Finding the pressure that gives TaB2 (P6/mmm) its target volume per atom

This search fixes the pressure for which TaB2 (P6/mmm) reaches a volume per atom of 9.113 Å³, give or take 0.009 Å³. Calculations: PBE, VASP 6.6.1. The setup allows runs at 0, 2, 4 and 6 GPa and at no other settings.

We start at 0 GPa and get 9.236 Å³. We know that pressure lowers the volume per atom. With the value too high, the next setting is 2 GPa, and it returns 9.176 Å³. From the last two runs a straight line gives roughly 4.1 GPa. We take 4 GPa as the nearest setting. Result: 9.118 Å³. The value is close enough to 9.113 Å³, so the search closes after three runs.

All runs so far appear here in order:

| pressure (GPa) | volume per atom (Å³) |
|---|---|
| 0 | 9.236 |
| 2 | 9.176 |
| 4 | 9.118 |